At which pressure does the lattice parameter a of Si5Sn (Imm2) reach 3.9496 Å? We allow a tolerance of 0.0010 Å and find the answer with PBEsol calculations in GPAW. Only the following settings are open to us for calculations: 0, 0.5, 1 and 1.5 GPa. Any answer must come from one of these.

As a starting point we choose 0 GPa, and the calculation gives 3.9647 Å. At this point the result is too high. Here a basic fact helps us: pressure usually shortens the lattice parameters. Following it, we choose 0.5 GPa for the next run and obtain 3.9567 Å.

The last two runs define a straight line, and that line reaches the target near 0.94 GPa. The closest setting on offer is 1 GPa. It gives 3.9489 Å. That result lies within the tolerance, and we can stop here. The search took three runs.